We have 8 crystals of space group I-4m2 to choose from. We want one with a band gap of 0.5 eV, give or take 0.1 eV. Each candidate is calculated in turn with LDA in GPAW. First, the mean nearest-neighbour distance of every candidate. Earlier calculations give these values:

| candidate | mean nearest-neighbour distance (Å) |
|---|---|
| AlGa2Sb3 | 2.62 |
| ZrHfSi2O8 | 1.71 |
| Al2TlP3 | 2.39 |
| SnPbTeSe | 3.03 |
| GeBi2S4 | 2.69 |
| Zn2BeSe3 | 2.32 |
| GeBiSbS4 | 2.66 |
| Ga2InSb3 | 2.66 |

Earlier results give us a rule of thumb for crystals of space group I-4m2. When the mean nearest-neighbour distance is larger, the band gap is mostly smaller. This guides which candidate we try.

We begin with Ga2InSb3 and get 0.0 eV. This is too low, so we go to a crystal with a smaller mean nearest-neighbour distance. That is AlGa2Sb3, with 2.62 Å. Its result is 0.5 eV. It meets the target within the tolerance. We have found our crystal.